Target: a minimum direct gap of 2.3 eV, within 0.1 eV. Candidates: 12 crystals of three elements. Method: r2SCAN in GPAW, one calculation per candidate. Each candidate's formation energy is available from earlier work, summarised here:

| candidate | formation energy (eV/atom) |
|---|---|
| Si3Ge2Sn (Imm2) | 0.082 |
| ZnHgS2 (P6_3mc) | -0.589 |
| Cs2IBr (P4/mmm) | -2.002 |
| Sr4Te3S (Pm-3m) | -2.075 |
| B3Sb2As (Imm2) | 0.197 |
| Ti5SiN8 (F-43m) | -1.464 |
| Cs3InBr6 (Fm-3m) | -1.753 |
| GeSnSe4 (I-4) | -0.355 |
| LuVO4 (I4_1/amd) | -3.226 |
| GaAlN2 (Pmn2_1) | -1.108 |
| CsAuSe (Cmcm) | -0.892 |
| Ag5Br4F (I4/mmm) | -0.606 |

In earlier results for crystals of three elements, a smaller minimum direct gap mostly came with a higher formation energy, so the formation energy serves as a guide.

1. First up is GaAlN2, which gives 3.4 eV.
2. Above target. Next is GeSnSe4, chosen for its higher formation energy (-0.355 eV/atom), and it gives 1.9 eV.
3. Joining the last two results with a straight line suggests a formation energy near -0.556 eV/atom. Among those left, ZnHgS2 is nearest with -0.589 eV/atom. It comes out at 0.8 eV.
4. Contrary to the rule of thumb, ZnHgS2 moved the result away from the target. Other factors besides formation energy are at work, so the search continues. Since the value falls short, we turn to CsAuSe, with a lower formation energy of -0.892 eV/atom. The result is 2.3 eV.

This crystal meets the target, so the search is done.